## Notes on share of Si replaced by Ge and the target formation energy of SiS2 (P3_221)

Goal for SiS2 (P3_221): find the share of Si replaced by Ge that gives a formation energy of −0.5624 eV/atom, to within 0.0200 eV/atom. Runs are done in VASP at the PBEsol level. Runs can be done only at 0, 33.3, 66.7 and 100 %.

The first setting tried is 33.3 %, which gives −0.4608 eV/atom.

The value is above the target. To learn the direction, 100 % is tried next and gives −0.2582 eV/atom.

The last step went the wrong way. On the other side, at 0 %, the value is −0.5592 eV/atom.

Close enough to −0.5624 eV/atom. Stopped after three runs.